At which biaxial strain in the (110) plane does the density of SiO2 (rutile) reach 3.839 g/cm³, within 0.010 g/cm³? Calculations with rigid-ion Morse in LAMMPS can answer this. Runs were possible at a fixed set of settings only. These were 0, +1.5, +3 and +4.5 %.

We start at 0 %. The result is 3.981 g/cm³. It is known that stretching a crystal usually lowers its density. With the value too high, the search turns to +1.5 %. The result there is 3.908 g/cm³. A linear estimate from the last two results points to about +2.9 %. We run the closest setting, +3 %, and get 3.836 g/cm³. This is close enough to the target of 3.839 g/cm³. The search stops after three runs.